Which of these 12 crystals that contain caesium has a minimum direct gap of 5.34 eV, within 0.20 eV? I answered this with r2SCAN calculations in GPAW, one candidate after another.

Below is the volume per atom of each candidate, taken from earlier calculations.

| candidate | structure | volume per atom (Å³) |
|---|---|---|
| CsTlBr3 | Fm-3m | 39.863 |
| CsSrH3 | cubic perovskite | 23.002 |
| CsNaCl2 | R-3m | 30.943 |
| CsCdF3 | cubic perovskite | 17.937 |
| CsPbI3 | cubic perovskite | 51.160 |
| Cs2PbCl6 | Fm-3m | 32.410 |
| CsCdBr3 | cubic perovskite | 34.045 |
| CsMgI3 | P6_3/mmc | 42.135 |
| CsRbPtI6 | F-43m | 42.061 |
| CsAgCl2 | P4/nmm | 31.627 |
| CsBaH3 | cubic perovskite | 28.112 |
| CsCaH3 | cubic perovskite | 19.539 |

The choice is guided by earlier results for crystals that contain caesium, where a larger volume per atom has mostly come with a smaller minimum direct gap. The first run, on CsPbI3, gives 1.68 eV. That is too low, so I take a crystal with a smaller volume per atom: CsBaH3, with 28.112 Å³. It gives 2.55 eV. To bring the value up I go to a smaller volume per atom: CsCaH3 at 19.539 Å³ gives 3.65 eV. The result is too low. Next is CsCdF3, whose volume per atom is smaller at 17.937 Å³, and it gives 5.36 eV. This crystal meets the target within the tolerance, and I stopped after four runs.